Tuning CdSe (zinc blende) to a wanted density by varying the strain along [110] under uniaxial stress

We want the strain along [110] under uniaxial stress at which CdSe (zinc blende) has a density of 5.533 g/cm³, give or take 0.005 g/cm³. The runs below use N12 in VASP. The choice is limited to -3, -1.5, 0, +1.5 and +3 %, so any answer has to be one of those.

A first calculation at 0 % comes out at 5.580 g/cm³. The value so far is too high. Since stretching a crystal usually lowers its density, the next setting to try is +3 %, and that gives 5.532 g/cm³. The result is within the tolerance around the target, which ends the search after two runs. Between the runs, 5.533 g/cm³ itself would be hit at around +2.94 %.